At which share of Ge replaced by Si does the lattice parameter a of ZnGeN2 (P2_1/c) come to 5.372 Å, within 0.009 Å? Calculations with r2SCAN in the unnamed code answer this. Results are available for 0, 25, 50, 75 and 100 %, and nowhere in between.

A first calculation at 75 % yields 5.348 Å.

One run cannot show the direction, and this one came out too low. The next run, at 50 %, gives 5.391 Å.

Although the target of 5.372 Å lies between the results for 50 % and 75 %, no available setting reaches it within the tolerance. These two settings are neighbours. The closest result belongs to 50 %, at 5.391 Å, and interpolating linearly gives about 61 % for the target.